A search among crystals that contain zinc for a prescribed minimum direct gap

Using Quantum ESPRESSO at the PBEsol level, we calculate the minimum direct gap of 13 crystals that contain zinc one at a time until a value of 1.478 eV, within 0.080 eV, is found. For each candidate, the mean nearest-neighbour distance is already available from earlier calculations and is reported below.

```
candidate,structure,mean nearest-neighbour distance (Å)
ZnAl2Se4,I-4,2.413
Li2ZnGeO4,C2/m,1.967
ZnPbSeS,P3m1,2.503
ZnCd4Se2S3,Imm2,2.471
SrZnPF,P4/nmm,2.455
CaZnTe2,R-3m,2.938
TiZnN2,P3m1,1.972
LiZn5O3F5,R3m,1.976
MgZnO2,I4_1/amd,2.102
ZrZnAl2N4,Pm,1.924
ZnBe3Se2S2,R3m,2.163
MgZn2O3,P6_3mc,1.971
ZnCd3Se2S2,Cm,2.455
```

Earlier results for crystals that contain zinc indicate that those with a larger mean nearest-neighbour distance mostly have a smaller minimum direct gap, and this trend guides the choice of candidates. The initial calculation, for MgZnO2, returns a minimum direct gap of 3.153 eV. As this exceeds the target, a crystal with a larger mean nearest-neighbour distance is chosen next: ZnPbSeS, with 2.503 Å, which gives 1.452 eV. This crystal thus satisfies the target, and the search ends after two runs in total.